The question was at which pressure AlRu (CsCl type) would have a lattice parameter a of 2.959 Å, to within 0.002 Å. Calculations with SCAN in VASP were used to answer it. The only settings at which runs could be carried out were 0, 2, 4 and 6 GPa.

The first setting tried was 0 GPa, and the result was 2.964 Å.
At this point the value was too high. From physics, pressure usually shortens the lattice parameters. Following this, 2 GPa was run next and gave 2.956 Å.
The results for 0 GPa and 2 GPa, two neighbouring settings, bracketed 2.959 Å, but neither was close enough. The search therefore ended without a match. 2 GPa was the closest, giving 2.956 Å, and a straight line between the two points crossed the target near 1.2 GPa.